## Picking one of the crystals that contain platinum to match a maximum atomic spin moment

Target: maximum atomic spin moment equal to 2.143 μB within 0.100 μB, among 13 crystals that contain platinum. Method PBE, code FLEUR MaX-R8.1, one candidate per run. All calculations use structures relaxed previously with PBEsol. Known densities of states near the Fermi level from earlier calculations, per candidate:

```
candidate,structure,DOS within 0.2 eV of the Fermi level (states/eV per atom)
FeNi2Pt,Pmmm,1.034
FeNi3PtIr3,P-4m2,1.138
Fe2NiPt,P4/mmm,0.645
MnInNiPt,F-43m,0.590
CoNiPtRu,P4mm,1.425
MnPd2Pt2Ru3,Pmmm,1.204
Fe2Co3Pt3,P-4m2,0.809
NiCuPt,half-Heusler,1.427
FeCo2Pt,P2/m,0.894
Co2NiPt3,Cmmm,1.058
CoCuPt2,P2/m,1.155
MnGaPt2,Heusler,0.511
DyFePt4,P-6m2,3.168
```

Earlier results for crystals that contain platinum show that those with a higher density of states near the Fermi level mostly have a smaller maximum atomic spin moment. That guides the choice here.

The calculated maximum atomic spin moment of NiCuPt, the first candidate, is 0.682 μB. The result is too low. Fe2NiPt, whose density of states near the Fermi level is 0.645 states/eV per atom and so lower, gives 2.760 μB. From a straight-line estimate the target should lie at a density of states near the Fermi level of about 0.877 states/eV per atom. Next is FeCo2Pt (0.894 states/eV per atom), giving 2.727 μB. The result is too high. MnPd2Pt2Ru3, whose density of states near the Fermi level is 1.204 states/eV per atom and so higher, gives 2.108 μB. This crystal meets the target within the tolerance. Total: four runs.